# Finding a target elastic constant C11 among crystals that contain aluminium

The goal is a crystal with an elastic constant C11 of 277 GPa. A deviation of up to 8 GPa is accepted. There are 12 crystals that contain aluminium to choose from. We calculate them one by one with LDA in CP2K. Earlier calculations give the formation energy of each candidate. The table lists these values.

| candidate | formation energy (eV/atom) |
|---|---|
| AlInS3 (P6_3/mmc) | -0.8999 |
| AlGa2As3 (I-4m2) | -0.3853 |
| ScAlN2 (R-3m) | -1.9631 |
| Al2AsP (R3m) | -0.5606 |
| AlSbTe2Se (R3m) | -0.3383 |
| TiAl3N4 (P-43m) | -1.5957 |
| Al2GaIn3P6 (P3m1) | -0.3619 |
| AlIn2Sb3 (P3m1) | -0.1278 |
| Al4TeSe2S (R3m) | -0.6561 |
| ZnAl2Te4 (P-42m) | -0.4553 |
| AlIn2As3 (P3m1) | -0.2836 |
| AlSb (Pa-3) | -0.0951 |

For crystals that contain aluminium, a higher formation energy mostly goes with a lower elastic constant C11. The search uses this trend to pick candidates. We start with Al2GaIn3P6. The calculated elastic constant C11 is 139 GPa. Since the result is too low, AlInS3 comes next. Its formation energy of -0.8999 eV/atom is lower. The calculation gives 127 GPa. The result for AlInS3 moved away from the target. This goes against the rule of thumb. So the formation energy is not all that counts. The search goes on. Since the result is too low, TiAl3N4 comes next. Its formation energy of -1.5957 eV/atom is lower. The calculation gives 281 GPa. The crystal matches the target within the tolerance. The search ends.